This search looks for a crystal with a Debye temperature of 226 K, within 6 K, among 9 crystals that contain antimony. Each candidate is calculated separately with MACE-MPA-0 as implemented in MACE 0.3.16.

For each candidate, the volume per atom from earlier calculations is given in the following table.

| candidate | volume per atom (Å³) |
|---|---|
| AlGa2SbAs2 (Pm) | 25.49 |
| Al2GaIn3Sb6 (P-4m2) | 32.83 |
| InAuSb2 (P-4m2) | 32.91 |
| Zn4B3SbO10 (Cm) | 12.10 |
| PbSb2O6 (P-31m) | 15.29 |
| Re3MoSb2S4 (Pm) | 18.77 |
| In4SbP3 (I-42m) | 28.65 |
| Li6BiSb (Pmmn) | 18.29 |
| Al3SbAsP (Pmm2) | 24.16 |

Earlier results for crystals that contain antimony show that those with a larger volume per atom mostly have a lower Debye temperature. This guides the choice of candidates.

1. The first candidate is Al3SbAsP, with a calculated Debye temperature of 359 K.
2. The result is too high. The next candidate therefore has a larger volume per atom: InAuSb2, at 32.91 Å³, which gives 108 K.
3. From the last two results, a linear estimate locates the target at a volume per atom of about 28.80 Å³. In4SbP3, at 28.65 Å³, is the closest candidate left and gives 242 K.
4. This is above the target, so a crystal with a larger volume per atom is taken next: Al2GaIn3Sb6, with a volume per atom of 32.83 Å³. It gives 209 K.

The search concludes with no crystal identified. By the guiding rule and the values obtained in four runs, the volume per atom of the wanted crystal should lie between 28.65 Å³ and 32.83 Å³. Among the candidates not yet tried, none has a volume per atom in that range. Of the results, In4SbP3 came closest, at 242 K.